Crystals that contain nitrogen screened for a given band gap

The band gap was to come to 4.8 eV, within 0.2 eV, for one of 10 crystals that contain nitrogen. The candidates were calculated singly with HISS in the unnamed plane-wave code. These calculations used structures relaxed previously with r2SCAN.

The mean atomic mass of each candidate was already known and is listed below.

\begin{tabular}{lr}
\hline
candidate & mean atomic mass (u) \\
\hline
MgZn2N2 (P-3m1) & 37 \\
ZnMoN2 (P-3m1) & 47 \\
Ga2PN (Pmn2\_1) & 46 \\
Al3GaP2N2 (P3m1) & 30 \\
Al6AsN5 (P31m) & 26 \\
CN (Pnnm) & 13 \\
AlGaAsN (P3m1) & 46 \\
Ti3MoN4 (Pmmm) & 37 \\
Sc2AlIn2N5 (C2/m) & 42 \\
Al4SbN3 (Cm) & 34 \\
\hline
\end{tabular}

The candidates were ordered using earlier results for crystals that contain nitrogen: in those, a higher mean atomic mass mostly meant a smaller band gap.

First, Al4SbN3 was calculated: 0.0 eV. This was too low, so a crystal with a lower mean atomic mass came next: Al6AsN5, whose mean atomic mass was 26 u. It gave 4.7 eV. That result was within the tolerance, and the search among the crystals ended with this one.